Let us ask at what biaxial strain in the (001) plane the density of Mg3ZnO4 (Pm-3m) equals 4.61 g/cm³, allowing a tolerance of 0.01 g/cm³. The answer comes from calculations with r2SCAN, made in VASP. Calculations are available only at the following settings: -3, -2, -1 and 0 %.

The search starts at -1 %, where the calculation gives 4.54 g/cm³. It helps here to recall that stretching a crystal usually lowers its density. The value obtained so far is too low, so the next run uses -3 %, on the side this indicates, and yields 4.65 g/cm³. Drawing a straight line through the last two results, we expect the target at about -2.3 %. The closest setting we can use is -2 %. It gives 4.59 g/cm³. No available setting reaches 4.61 g/cm³ within the tolerance. The target lies between the results for the neighbouring settings -3 % and -2 %, but neither result is close enough. The closer of the two is -2 %, with 4.59 g/cm³. A straight line between the two results reaches the target at about -2.3 %.